Which of 12 crystals that contain iridium has a longitudinal speed of sound of 5.406 km/s, within 0.080 km/s? The longitudinal speed of sound is calculated with SevenNet-l3i5 in SevenNet, one candidate at a time.

We already have the mean atomic mass for all candidates, as listed here.

<table>
<tr><th>candidate</th><th>mean atomic mass (u)</th></tr>
<tr><td>Lu4Zn2CuIr (R-3m)</td><td>135.8</td></tr>
<tr><td>CoIrSi2 (P2_1)</td><td>76.8</td></tr>
<tr><td>NbRhIr2 (P4/mmm)</td><td>145.1</td></tr>
<tr><td>TaCo2Ir (P4/mmm)</td><td>122.8</td></tr>
<tr><td>AgIrRu2 (C2/m)</td><td>125.6</td></tr>
<tr><td>CuIr (P4/mmm)</td><td>127.9</td></tr>
<tr><td>Al12Ni2Rh6IrRu3 (Fmm2)</td><td>64.8</td></tr>
<tr><td>Ti2MnIr (P4/mmm)</td><td>85.7</td></tr>
<tr><td>NbIr2MoSi2 (Pmc2_1)</td><td>104.9</td></tr>
<tr><td>CuIr (NiAs type)</td><td>127.9</td></tr>
<tr><td>Al8Ni5Cu2Ir (Cmmm)</td><td>51.8</td></tr>
<tr><td>CdFeIrPb (P4mm)</td><td>141.9</td></tr>
</table>

Earlier results for crystals that contain iridium show that those with a higher mean atomic mass mostly have a lower longitudinal speed of sound. This guides the choice of the next candidate.

For CuIr (NiAs type), the first candidate, the result is 4.639 km/s.

The result is too low. We move to a crystal with a lower mean atomic mass, NbIr2MoSi2 (104.9 u), which gives 5.104 km/s.

Through the last two results a straight line suggests a mean atomic mass near 90.0 u. Ti2MnIr, at 85.7 u, is the nearest of the remaining candidates and gives 4.900 km/s.

Against expectation, the result for Ti2MnIr is further off. So more than the mean atomic mass matters, and we keep searching. Since the value lies below the target, we take Al12Ni2Rh6IrRu3, whose mean atomic mass is lower at 64.8 u. Its result is 5.934 km/s.

From the last two results, a straight line meets the target at a mean atomic mass of roughly 75.5 u. Among those left, CoIrSi2 is nearest with 76.8 u, and its result is 5.441 km/s.

Since this lies within the tolerance, the search ends with this crystal.